# Matching a target density among crystals of space group P-1

The question was which of 12 crystals of space group P-1 had a density of 2.21 g/cm³, within 0.10 g/cm³. The density was calculated for one candidate at a time with HSE06+D3(BJ) in the unnamed code. The mean atomic mass was already known for each candidate and is listed below.

```
candidate	mean atomic mass (u)
HgH4C3NF2	26.61
H5C9Cl	9.91
PH13C16O2	8.38
C4S3N5	17.85
PH2C8SF3	14.54
H5C5N3O	8.79
H3Se2C4NO	21.73
HgH4C3I2N	46.22
Te2H3C4NO	30.57
C4S3F4	20.02
H6Se4C13	20.79
HgH4C3Br2N	37.68
```

For crystals of space group P-1, earlier results indicated that the density was mostly higher where the mean atomic mass was higher. This rule guided the search.

First, Te2H3C4NO was taken, giving a density of 3.66 g/cm³. Too high. The search moved to a lower mean atomic mass and chose PH2C8SF3, at 14.54 u, which gave 1.94 g/cm³. Taking a linear estimate through the two latest results, the target corresponded to a mean atomic mass of about 17.06 u. C4S3N5 came nearest with 17.85 u and gave 2.19 g/cm³. This crystal matched the target of 2.21 g/cm³, and the search was ended after three runs.